Using VASP with PBEsol, a series of runs is made to locate the biaxial strain in the (100) plane at which the density of Co5Ir3 (Fmm2) matches 15.29 g/cm³ to within 0.05 g/cm³. Only the settings -3.6, -2.4, -1.2 and 0 % are available for these runs.

Starting at -1.2 % yields 15.39 g/cm³. The value so far is too high. Since stretching a crystal usually lowers its density, the next setting lies on the side this indicates, and 0 % gives 15.15 g/cm³. No setting meets the tolerance. The target of 15.29 g/cm³ lies between the results for the neighbouring settings -1.2 % and 0 %, but neither is close enough. The nearer is -1.2 %, at 15.39 g/cm³. A straight line between the two results reaches the target at about -0.7 %.